This section describes a search for the biaxial strain in the (0001) plane that brings the mean nearest-neighbour distance of Si3Ge2C5 (P3m1) to 1.943 Å, within 0.002 Å. All runs use GFN1-xTB in tblite 0.8.0. Runs can be carried out at -3, -1.5, 0, +1.5 and +3 % only.

At 0 %, the starting point, the calculation returns 1.955 Å.

With the value too high, the relation that stretching a crystal usually moves its atoms apart determines the side on which to continue. The run at −1.5 % returns 1.942 Å.

As this lies within the tolerance, the search terminates here.